### Dependence of the minimum direct gap of WMoO6 (Pm) on the biaxial strain in the (001) plane

The aim is to find the biaxial strain in the (001) plane at which the minimum direct gap of WMoO6 (Pm) reaches 2.53 eV, within 0.02 eV. Calculations with optB88-vdW in CP2K are used to answer this. Before these calculations, the structures had been relaxed with rev-vdW-DF2. Calculations are available only at the settings 0, +1.2, +2.4 and +3.6 %.

Starting at 0 %, the calculation produces 2.28 eV. The result of the first run, made at an end of the range, is too low. Only settings on one side are left, and +2.4 % comes next, giving 2.52 eV. That result is within the tolerance, and the search is complete after two runs.